## Screening crystals that contain palladium by volume per atom

Among 11 crystals that contain palladium, which one reaches a volume per atom of 14.16 Å³, within 0.40 Å³? We calculate the volume per atom with PBE in VASP 6.6.1, candidate by candidate.

We already know the mean atomic mass of every candidate. It is listed below:

<table>
<tr><th>candidate</th><th>structure</th><th>mean atomic mass (u)</th></tr>
<tr><td>BaPd2SbP</td><td>P4mm</td><td>101</td></tr>
<tr><td>Li2Pd7Pt7</td><td>Cm</td><td>133</td></tr>
<tr><td>Mn9Pd2Pb</td><td>Imm2</td><td>76</td></tr>
<tr><td>Ni3PdSi4</td><td>Pmc2_1</td><td>49</td></tr>
<tr><td>CoPd3B2</td><td>Fmm2</td><td>67</td></tr>
<tr><td>YNbZnPd</td><td>Pm</td><td>88</td></tr>
<tr><td>SrZnPdPb2</td><td>I-4m2</td><td>135</td></tr>
<tr><td>MnGaPd</td><td>P-62m</td><td>77</td></tr>
<tr><td>PdSe</td><td>wurtzite</td><td>93</td></tr>
<tr><td>SrZnPdSi2</td><td>I-4m2</td><td>63</td></tr>
<tr><td>Ti2PdPtSiGe</td><td>Pmm2</td><td>83</td></tr>
</table>

Earlier results for crystals that contain palladium show a trend. Those with a higher mean atomic mass mostly have a larger volume per atom. We use this to guide the choice. Starting with CoPd3B2, we obtain 11.21 Å³. Too low. The next choice is Ti2PdPtSiGe, whose mean atomic mass is higher, at 83 u. Its result is 17.37 Å³. Drawing a straight line through the last two results gives about 75 u for the mean atomic mass. Of those left, Mn9Pd2Pb (76 u) is nearest: 14.31 Å³. This crystal is the one sought. The search took three runs.